This page records a search for the biaxial strain in the (11-20) plane that brings the volume per atom of Ga2SbP (R3m) to 23.804 Å³ (tolerance 0.080 Å³), using PET-MAD-S 1.6 in UPET 0.3.1. Runs are possible at -3.6, -2.4, -1.2 and 0 % and at no other settings.

First run: 0 %, result 24.408 Å³. The result so far is too high. Since stretching a crystal usually gives it more volume, I moved to -1.2 %, which gives 23.993 Å³.

Not far enough yet, so the next run is further along at -2.4 %, which gives 23.594 Å³. Between -2.4 % and -1.2 % there is no further setting to try, and neither result is close enough to 23.804 Å³. The nearer of the two is -1.2 %, at 23.993 Å³. If the result changed linearly between them, the target would be reached near -1.8 %.